## Screening indium-doped crystals that contain oxygen for a target change in volume per atom

Among 14 indium-doped crystals that contain oxygen, I look for one with a change in volume per atom of 5.0 %, within 0.2 %, calculating one candidate at a time with PBEsol in Quantum ESPRESSO 7.5. Here is the distance to the site's neighbours for each candidate, as known from earlier calculations.

\begin{tabular}{lrrr}
\hline
candidate & crystal structure & defect & mean distance to neighbours (Å) \\
\hline
Ba2ZrSnO6 & P4/mmm & In-doped, cell of 40 atoms & 2.1346 \\
AlCoO3 & R-3 & In-doped, cell of 40 atoms & 2.1115 \\
ZrTi2Pb3O9 & Pm & In-doped, cell of 30 atoms & 2.1573 \\
GeO2 & P4\_2/mnm & In-doped, cell of 24 atoms & 2.0768 \\
ZnSnO3 & R3c & In-doped, cell of 40 atoms & 2.0932 \\
ScGaCu2O4 & P-3m1 & In-doped, cell of 32 atoms & 2.1593 \\
Zn2SiO4 & I-42d & In-doped, cell of 28 atoms & 2.0279 \\
WSnO5 & C2 & In-doped, cell of 28 atoms & 2.1463 \\
Mg2GeSnO6 & R3 & In-doped, cell of 40 atoms & 2.1877 \\
NaTlO2 & R-3m & In-doped, cell of 28 atoms & 2.2162 \\
Ba2HfPbO6 & P4/mmm & In-doped, cell of 40 atoms & 2.1355 \\
MgZnO2 & Pmn2\_1 & In-doped, cell of 32 atoms & 2.0964 \\
Ni2SiO4 & spinel & In-doped, cell of 28 atoms & 2.0329 \\
Zn2Al3GaO8 & R-3m & In-doped, cell of 28 atoms & 2.0770 \\
\hline
\end{tabular}

I let earlier results for indium-doped crystals that contain oxygen guide the choice. In those, the change in volume per atom is mostly smaller where the distance to the site's neighbours is larger.

For In-doped Ni2SiO4, the first candidate, the change in volume per atom comes out at 4.5 %. The value is too low. Next is In-doped Zn2SiO4, with a smaller distance to the site's neighbours of 2.0279 Å, and it gives 4.8 %. In-doped Zn2SiO4 comes out at 4.8 %, close enough to 5.0 %, after two runs.